We searched 13 crystals that contain niobium for one with a density of states near the Fermi level of 0.12 states/eV per atom, to within 0.02 states/eV per atom. Candidates were calculated one after the other with r2SCAN in the unnamed code. Earlier calculations give the volume per atom of every candidate. These values are collected in the table below.

| candidate | volume per atom (Å³) |
|---|---|
| HfNbPb2O6 (P4/mmm) | 13.755 |
| Nb3CoPd2Ge3 (Amm2) | 15.250 |
| TiNbMo2N4 (P3m1) | 10.108 |
| NbAlC2 (P-6m2) | 10.740 |
| ZrNbSn2O6 (R3m) | 14.225 |
| ScNbC2 (R-3m) | 11.772 |
| BaCaNb2O6 (P4/mmm) | 13.270 |
| Nb3C2 (P-3m1) | 13.084 |
| TiNbPb2O6 (P4/mmm) | 12.807 |
| BaSrZrNbO6 (F-43m) | 14.012 |
| Nb4WC2N3 (P-6m2) | 10.886 |
| LiNbF3 (P6_3/mmc) | 17.554 |
| NbAlRh2 (P4/mmm) | 14.435 |

The choice is guided by earlier results for crystals that contain niobium: those with a larger volume per atom mostly also have a higher density of states near the Fermi level.

The first candidate is NbAlRh2, whose density of states near the Fermi level comes out as 0.51 states/eV per atom. Too high a value calls for a smaller volume per atom. The next candidate is ScNbC2, at 11.772 Å³, and it gives 0.14 states/eV per atom. This crystal satisfies the target of 0.12 states/eV per atom, which ends the search.